PET-OMat-S calculations in UPET 0.3.1, one candidate at a time, are used to find which of 12 crystals of space group C2/m that contain sulfur has a volume per atom of 26.665 Å³ to within 0.500 Å³. The mean atomic mass is already known for every candidate:

| candidate | mean atomic mass (u) |
|---|---|
| SrAg2SnS4 | 68.8 |
| Sn3Se2S | 91.0 |
| Ti2NiS4 | 40.4 |
| MnGeS2 | 47.9 |
| Ge4Sn3S7 | 62.2 |
| SnPb4Se4S | 129.5 |
| Cd5PbS6 | 80.1 |
| Cr3S4 | 40.6 |
| Pb3SeS2 | 127.4 |
| Sn4TeSeS2 | 93.2 |
| Pb6SeS5 | 123.5 |
| LiZr2S4 | 45.4 |

Among crystals of space group C2/m that contain sulfur, a higher mean atomic mass has mostly gone with a larger volume per atom in earlier results. The search uses this to pick candidates. The search starts at LiZr2S4, which gives a volume per atom of 20.608 Å³. Too low, so a crystal with a higher mean atomic mass is next: Sn3Se2S (mean atomic mass 91.0 u). It gives 26.829 Å³. This crystal meets the target within the tolerance. The search stops here.